Which biaxial strain in the (0001) plane gives GaP (R-3m) the wanted mean nearest-neighbour distance

At which biaxial strain in the (0001) plane does the mean nearest-neighbour distance of GaP (R-3m) come to 2.334 Å, within 0.002 Å? This was answered with PBE calculations in GPAW 26.7.0. Runs were possible only at 0, +1.2, +2.4 and +3.6 %.

At 0 %, the first run gave 2.321 Å.

The value so far was too low. Since stretching a crystal usually moves its atoms apart, the next run used +2.4 %, which gave 2.344 Å.

A straight line through the last two runs reached the target at about +1.4 %. The nearest available setting, +1.2 %, gave 2.333 Å.

The result fell inside the tolerance, so no further runs were made. The search took three runs.